The question is which of 10 single layers that contain selenium has an electron affinity of 5.35 eV, within 0.06 eV. I calculated the electron affinity one candidate at a time with r2SCAN+rVV10 in VASP 6.6.1. Before these calculations, the geometries had already been relaxed with r2SCAN. For each candidate, the band gap is known from earlier calculations and is shown below.

| candidate | band gap (eV) |
|---|---|
| Hf2Se3S | 1.1 |
| Hf2TiSe6 | 0.4 |
| Hf2TeSe2S | 0.5 |
| ZrHf3Te2Se4S2 | 0.4 |
| GeAsSe | 2.2 |
| WMo2Se6 | 1.5 |
| PbAsSe | 1.0 |
| Hf4Te5Se3 | 0.2 |
| Nb2WSe6 | 0.2 |
| SnAsSe | 2.0 |

In earlier results for single layers that contain selenium, the ones with a larger band gap mostly had a smaller electron affinity, which is what I used here.

The first run, on SnAsSe, gives 4.05 eV. That is too low. The next candidate has a smaller band gap. It is Hf2TiSe6, at 0.4 eV, and it gives 5.36 eV. Hf2TiSe6 comes out at 5.36 eV, on target. In total I needed two runs.